Calculations with vdW-DF-cx in VASP 6.6.1 were used to find the biaxial strain in the (10-10) plane giving Se (P3_221) a minimum direct gap of 0.394 eV, within 0.020 eV. No runs were possible between or beyond the listed settings, which were -3.6, -2.4, -1.2 and 0 %.

The search began at -2.4 %, which gave 0.605 eV. Too high so far. One run alone could not show the direction, and a second was made at -1.2 %, with 0.484 eV. The last two runs, joined by a straight line, met the target near -0.3 %. The next run used 0 %, as near as was available, and gave 0.385 eV. The value lay within the tolerance, which ended the search.